## Band gap of ZnS (zinc blende) as a function of thickness of a film with (110) faces

This search varies the thickness of a film with (110) faces for ZnS (zinc blende). The target is a band gap of 2.432 eV, give or take 0.004 eV. The calculations use PBE in VASP. Calculations can be done for 3.9, 5.8, 7.7 and 9.6 Å and for no other setting.

The first run, at 3.9 Å, gives 2.825 eV. The first run sat at the edge of the available settings. Its value came out too high. All remaining candidates lie on one side, and 7.7 Å is next. It yields 2.422 eV. The results at 3.9 Å and 7.7 Å bracket the target. So we try 5.8 Å, which lies between them. The result is 2.431 eV. This result meets the target. The search stops after three runs.